The aim was to identify which of 10 crystals of space group I-42m that contain sulfur had a minimum direct gap of 3.5 eV within 0.1 eV. Candidates were calculated one after the other with HSE06 in the unnamed plane-wave code. The crystal structures had been relaxed with r2SCAN before these calculations. The following table contains the mean atomic mass of all candidates, which was known in advance.

<table>
<tr><th>candidate</th><th>mean atomic mass (u)</th></tr>
<tr><td>ZnAu2SnS4</td><td>88</td></tr>
<tr><td>HfZnAu2S4</td><td>96</td></tr>
<tr><td>ZnAu2GeS4</td><td>83</td></tr>
<tr><td>ZnAu2SiS4</td><td>77</td></tr>
<tr><td>HfZnCu2S4</td><td>62</td></tr>
<tr><td>Ag3PS4</td><td>60</td></tr>
<tr><td>MgCu2SiS4</td><td>38</td></tr>
<tr><td>MgAg2SnS4</td><td>61</td></tr>
<tr><td>Cu2ZnSnS4</td><td>55</td></tr>
<tr><td>Be2GaCuS4</td><td>35</td></tr>
</table>

For crystals of space group I-42m that contain sulfur, earlier results indicated that the minimum direct gap was mostly smaller when the mean atomic mass was higher. The choice of candidates followed this trend.

The search started with Cu2ZnSnS4 and obtained 1.2 eV. The result fell short of the target, so a candidate with a lower mean atomic mass was calculated next. For Be2GaCuS4, with 35 u, the result was 3.6 eV. This crystal was therefore identified as the one sought, and the search ended after two runs.